Finding the share of Na replaced by Li that gives Na4AgBr2Cl3 (Immm) the wanted volume per atom

Using PBEsol in VASP 6.6.1, I search for the share of Na replaced by Li at which the volume per atom of Na4AgBr2Cl3 (Immm) equals 21.9 Å³, within 0.2 Å³. For this question, I am limited to 0, 25, 50, 75 and 100 %.

At 0 % the calculation gives 23.1 Å³. My first run used a setting at the end of the range, and its value came out too high. Only settings on one side remain, so I try 25 % next, which gives 21.9 Å³. This result lies within the tolerance of the target value, so no further run is needed.